Calculations with revPBE in GPAW were used to determine the thickness of a film with (11-20) faces at which the minimum direct gap of CdZnS2 (P3m1) reaches 2.450 eV, within 0.040 eV. The crystal structures had been relaxed with PBEsol before these calculations. No settings other than 3.9, 5.9, 7.9 and 9.8 Å were considered in the calculations.

The value obtained in the first run, at 9.8 Å, is 2.141 eV. A value that was too low was obtained in the first run, which used one of the two extreme settings. The remaining candidates all lay on one side, and 7.9 Å was taken next. The result was 2.300 eV. The last step was in the right direction but insufficient, so the search is continued at 5.9 Å, where 2.434 eV is obtained. The deviation from the target is within the tolerance. The search was therefore closed.

The following table lists every run described above, in the order of execution.

```
thickness (Å)  minimum direct gap (eV)
9.8                              2.141
7.9                              2.300
5.9                              2.434
```